Films with (110) faces: search for a given maximum atomic spin moment

To find which of 12 films with (110) faces reaches a maximum atomic spin moment of 3.274 μB within 0.100 μB, we ran PBEsol calculations in Quantum ESPRESSO 7.5, one candidate at a time. We did not relax the structures again. They had been relaxed earlier with PBE. The table below lists the density of states near the Fermi level of each candidate, taken from earlier calculations.

```
candidate,crystal structure,film,DOS within 0.2 eV of the Fermi level (states/eV per atom)
MnFeNi(110),–,"8 Å, Fe at the surface",1.100
MnNi(110),P4/mmm,12.5 Å,0.576
MnGa(110),P4/mmm,13.4 Å,0.622
Mn3Pt5Re2Sb5(110),–,"11 Å, Re at the surface",0.512
NiPdPt2(110),Pmmm,8.9 Å,1.743
AlFe(110),–,"8 Å, Al at the surface",0.977
NiPt(110),–,"8 Å, Pt at the surface",1.657
CoPt(110),P4/mmm,11.4 Å,1.314
Ni2AuPt(110),–,"8 Å, Au at the surface",1.472
AlFe2Sn(110),–,"8 Å, Sn at the surface",0.963
Al3Co5Pt2(110),–,"10 Å, Pt at the surface",1.056
FeNi(110),–,"9 Å, Fe at the surface",0.860
```

The choice followed earlier results for films with (110) faces, in which a higher density of states near the Fermi level was mostly accompanied by a smaller maximum atomic spin moment.

The search began with AlFe(110). Its maximum atomic spin moment was 2.140 μB. Too low. The next candidate, MnNi(110), had a lower density of states near the Fermi level of 0.576 states/eV per atom and came out at 3.603 μB. Following a straight line through the last two points, we aimed for a density of states near the Fermi level of about 0.666 states/eV per atom. The nearest remaining crystal, MnGa(110) at 0.622 states/eV per atom, gave 3.247 μB. So this was the crystal in question, found after three runs.